The question here is which strain along [001] under uniaxial stress brings the density of ZrHfO4 (P-4m2) to 8.446 g/cm³ within 0.005 g/cm³, and we address it with AM05 in VASP 6.6.1. Runs were possible at -1.5, -1, -0.5 and 0 % and at no other settings, which limits the question to these points.

Starting at 0 %, the calculation returns 8.419 g/cm³. The value so far was too low. Because stretching a crystal usually lowers its density, the next run used -1 %, which gave 8.483 g/cm³.

A straight line through the last two runs reaches the target at about -0.42 %. The nearest available setting is -0.5 %, which gives 8.449 g/cm³. This meets the target of 8.446 g/cm³ within the tolerance, and the search stops.